## Effect of strain along [001] under uniaxial stress on the density of RbNaLi2O2 (Pmn2_1)

The target is a density of 2.733 g/cm³ for RbNaLi2O2 (Pmn2_1), within 0.006 g/cm³. To find the strain along [001] under uniaxial stress that gives it, runs with PBEsol in VASP 6.6.1 were made. Only the following settings are available for the runs: -1.2, 0, +1.2 and +2.4 %.

The first run, at 0 %, gives 2.721 g/cm³. It is known that stretching a crystal usually lowers its density. As the current value is too low, the next setting is -1.2 %, and it gives 2.749 g/cm³. Here no available setting meets the tolerance. The target of 2.733 g/cm³ falls between the results for the adjacent settings -1.2 % and 0 %. The closest result is 2.721 g/cm³, from 0 %. On a straight line between the two, the target would lie at about -0.5 %.